For NiAs2 (Pnnm), which thickness of a film with (100) faces brings the work function to 4.857 eV, within 0.005 eV? We calculate it with PBEsol, using VASP 6.6.1. Structure relaxation was done first, with LDA, and the values here build on those structures. The settings we can actually compute are 4.7, 7, 9.3 and 11.7 Å, and no others.

Starting from 4.7 Å, we obtain 4.883 eV.

The first run used an end of the available range and gave a value above the target. Only settings on one side remain, so 7 Å is run next. It gives 4.859 eV. That lands within the tolerance around the target 4.857 eV, and we stop.